Which of 14 crystals of space group P4/mmm that contain carbon has a bulk modulus of 181.3 GPa, within 7.0 GPa? The bulk modulus is determined for one candidate at a time with UPET 0.3.1 using PET-OMat-S.

Previous calculations have established the volume per atom for each candidate, and the table that follows gathers these results.

| candidate | volume per atom (Å³) |
|---|---|
| TaWC2 | 10.87 |
| CrMoC2 | 9.69 |
| Cr2Cu2C | 11.71 |
| TaMoC2 | 10.84 |
| HfNbSiC | 15.11 |
| Ga3Ni9C | 11.20 |
| Mn6ZnGeC2 | 11.09 |
| Ta2Nb2CN3 | 11.02 |
| Co6GeSnC2 | 10.90 |
| TaCrC2 | 10.28 |
| ZrHfSiC | 16.13 |
| Mn2GaFeC | 10.90 |
| Mn6Ga2CN | 10.87 |
| Ti4CN3 | 9.76 |

For crystals of space group P4/mmm that contain carbon, earlier results show that the volume per atom and the bulk modulus mostly move in opposite directions, with a larger volume per atom usually coinciding with a lower bulk modulus, and the search made use of this.

Calculated first, ZrHfSiC has a bulk modulus of 150.1 GPa. As the result falls short of the target, the search turns to a crystal with a smaller volume per atom, namely HfNbSiC (15.11 Å³), and obtains 159.3 GPa. Because the last value is too low, Ga3Ni9C is chosen next for its smaller volume per atom of 11.20 Å³, yielding 181.9 GPa. This value matches the target of 181.3 GPa within the tolerance, so this crystal is the one sought.